**Which of the crystals that contain indium has the wanted band gap**

11 crystals that contain indium. Looking for a band gap of 1.8 eV (within 0.1 eV). One calculation per candidate, mBEEF in VASP. Relaxation was done separately, with r2SCAN. Each candidate's mean atomic mass is already available. Here it is.

| candidate | mean atomic mass (u) |
|---|---|
| In2Co (Fddd) | 96 |
| Al2In3As5 (I-4m2) | 77 |
| Al2In3Sb5 (I-4m2) | 101 |
| InCuSeS (Cc) | 72 |
| InTl7Te4 (P3m1) | 171 |
| MgGaInO4 (R3m) | 39 |
| Al2In3P5 (I-4m2) | 55 |
| Al2In3N5 (I-4m2) | 47 |
| InCu5Sn2 (Pmm2) | 84 |
| In6Sb5P (Pmm2) | 111 |
| LiInSi2O6 (C2/c) | 27 |

Earlier results on crystals that contain indium: as the mean atomic mass rises, the band gap mostly falls. A higher mean atomic mass usually means a smaller band gap. This guides which candidate to try.

1. First candidate: InTl7Te4. Band gap: 0.3 eV.
2. Too low a result points to a lower mean atomic mass, and In6Sb5P, at 111 u, is calculated next, yielding 0.0 eV.
3. Result for In6Sb5P went the wrong way. Mean atomic mass alone does not decide it. Continuing. Under target, so lower mean atomic mass next. Candidate Al2In3P5, mean atomic mass 55 u. Result: 1.8 eV.

The crystal we looked for is found. The search ends.